**Finding the biaxial strain in the (0001) plane that gives ZnInNiBi (P3m1) a target density**

Our aim is a density of 9.53 g/cm³ for ZnInNiBi (P3m1), within 0.01 g/cm³. The setting to vary is the biaxial strain in the (0001) plane, and each run is an LDA calculation in CP2K. Runs can be done at 0, +0.5, +1 and +1.5 %, but not at any setting in between or beyond.

The search begins at 0 %, with a result of 9.65 g/cm³.

So far the value is too high. Since stretching a crystal usually lowers its density, the next setting to try is +1 %, which gives 9.53 g/cm³.

That meets the target of 9.53 g/cm³. The search is complete after two runs.